Finding a crystal with a target volume per atom among crystals with the half-Heusler structure

Which of 10 crystals with the half-Heusler structure reaches a volume per atom of 14.35 Å³ within 0.20 Å³? I address this with optB88-vdW calculations in CP2K, one candidate after another. The following table lists the mean atomic mass of all candidates, which is known beforehand.

```
candidate	mean atomic mass (u)
ScPtSb	120.60
MgAgN	48.73
TiPdSn	91.00
LiZnAs	49.08
LuPtSb	163.94
YPtSb	135.25
HfPdSn	134.54
TiPtGe	105.19
TiPdGe	75.64
ZrPdSn	105.45
```

I guide the selection by a trend seen in earlier results for crystals with the half-Heusler structure: a higher mean atomic mass mostly comes with a larger volume per atom.

I begin with ZrPdSn and find a volume per atom of 22.12 Å³.

Too high. A crystal with a lower mean atomic mass comes next, namely MgAgN at 48.73 u, which gives 14.33 Å³.

This crystal is the one sought, as its value is close enough to 14.35 Å³ to meet the tolerance.